Which pressure brings the band gap of ScAl2InN4 (P3m1) to 1.719 eV? We accept anything within 0.006 eV. To find out, we run LDA in VASP. The structures were relaxed beforehand. That was done with PBE. There are runs at 0, 3, 6 and 9 GPa. Those are the only settings we can use.

First try: 0 GPa. That gives 1.607 eV. At the extreme setting used first, the computed value is too low. The remaining settings lie on a single side, and 6 GPa is taken next. It gives 1.685 eV. Draw a straight line through the last two runs. It hits the target at about 8.6 GPa. The nearest setting we can use is 9 GPa, and it gives 1.718 eV. That meets the target. At 9 GPa the value is 1.718 eV. It took three runs.